This section determines the strain along [010] under uniaxial stress that gives AlGa2InS6 (Cm) a transverse strain of -0.219 %, within 0.050 %, from PBEsol calculations in VASP. The available settings are limited to -1.5, -0.75, +0.75 and +1.5 %.

Our starting point is -1.5 %, with a result of 0.473 %. The current value is too high. Since a crystal that is stretched in one direction usually shrinks across it, the next run uses -0.75 % and gives 0.218 %.

A linear estimate from the last two runs places the target near +0.54 %. We run the closest available setting, +0.75 %, and obtain -0.220 %. The search therefore ends after three runs, since the result falls within the tolerance.